Search over 13 crystals that contain sulfur for a maximum lasting d-shell moment of 1.31 μB, to within 0.10 μB. Calculations: PBEsol+DMFT in w2dynamics 1.1.5 on the bands of Quantum ESPRESSO 7.5, one crystal at a time. The crystal structures used here come from relaxations done with PBEsol. The calculations assume a paramagnet at 600 K.

From previous calculations, the maximum instantaneous d-shell moment of each candidate is as follows.

| candidate | structure | max. instantaneous moment of a d shell (μB) |
|---|---|---|
| Ti3FeS6 | R-3 | 1.6 |
| Nb2S5 | C2/m | 1.6 |
| Ti3MnS6 | R-3 | 3.6 |
| BaNiS3 | P6_3/mmc | 1.0 |
| NbS | NiAs type | 1.7 |
| NbS | WC type | 1.7 |
| MgVS2 | C2/m | 3.0 |
| Zr2HfVS8 | C222 | 1.9 |
| Zr2HfNbS8 | C222 | 1.7 |
| SrMnSO6 | P312 | 3.2 |
| ZnCuS2 | P-4m2 | 0.5 |
| Fe4Se3S3 | R32 | 1.7 |
| CrS | NiAs type | 3.2 |

Guide for the search: among crystals that contain sulfur, the maximum instantaneous d-shell moment and the maximum lasting d-shell moment have mostly risen together in earlier results, a larger maximum instantaneous d-shell moment going with a larger maximum lasting d-shell moment. For Nb2S5, taken first, the calculated maximum lasting d-shell moment is 0.07 μB. Going to a larger maximum instantaneous d-shell moment because the value is too low: MgVS2, maximum instantaneous d-shell moment 3.0 μB, result 2.92 μB. From a linear estimate the target should lie at a maximum instantaneous d-shell moment of about 2.2 μB. The nearest candidate still untried is Zr2HfVS8, at 1.9 μB, which gives 1.06 μB. No crystal found. From what has been calculated, and from the rule the search followed, a suitable crystal ought to have a maximum instantaneous d-shell moment somewhere between 1.9 μB and 3.0 μB. None of the candidates not yet tried sits in that interval. The nearest value obtained was that of Zr2HfVS8, 1.06 μB.